For Ba2HgB2O6 (R-3m), the pressure is changed until the minimum direct gap is 2.0 eV, within 0.1 eV. All runs are done with PBE in SIESTA. Only the values 0, 4, 8 and 12 GPa can be sampled in the calculations.

The starting point is 0 GPa. It gives 1.7 eV.

Run one used the outermost setting, and the value came out too low. The remaining settings are all on one side. The search moved to 4 GPa. This run gave 2.0 eV.

The value is within the tolerance. No further runs are needed. The search took two runs.